Among 10 crystals of space group P-42m, I looked for one with a transverse speed of sound of 1.908 km/s (within 0.060 km/s), calculating candidates one by one with MACE-MPA-0 in MACE 0.3.16. The mean atomic mass is already known for all candidates:

| candidate | mean atomic mass (u) |
|---|---|
| ZrHf2NbO8 | 55.76 |
| AlGaB2N4 | 21.79 |
| AlGaIn2P4 | 56.28 |
| Al5Ga3Au4 | 94.33 |
| CaCdHg6S8 | 100.78 |
| AlGaIn2Sb4 | 101.67 |
| Sc2Ga5InN8 | 41.59 |
| AlGaB2As4 | 52.25 |
| AlGaIn2As4 | 78.25 |
| AlGaIn2N4 | 47.80 |

Among crystals of space group P-42m, a higher mean atomic mass has generally gone together with a lower transverse speed of sound in earlier results. The selection here is guided accordingly.

The first candidate is AlGaIn2As4, with a calculated transverse speed of sound of 2.278 km/s. The value is too high. Moving to a higher mean atomic mass, the next candidate was Al5Ga3Au4, with 94.33 u, and it gave 1.943 km/s. The result agrees with 1.908 km/s, which identifies this crystal as the one sought.